For HfTi2Ni3Sn3 (Imm2), the strain along [001] under uniaxial stress is sought at which the density equals 8.20 g/cm³ to within 0.01 g/cm³. The runs are done with PBE in VASP 6.6.1. The available settings are limited to -0.8, 0, +0.8 and +1.6 %.

At +1.6 %, the first result is 8.16 g/cm³.

It is known that stretching a crystal usually lowers its density. The value so far being too low, 0 % was chosen next and gave 8.23 g/cm³.

A linear estimate from the last two results puts the target near +0.69 %. The closest setting is +0.8 %, which gives 8.20 g/cm³.

This meets the target of 8.20 g/cm³ within the tolerance, and the search stops after three runs.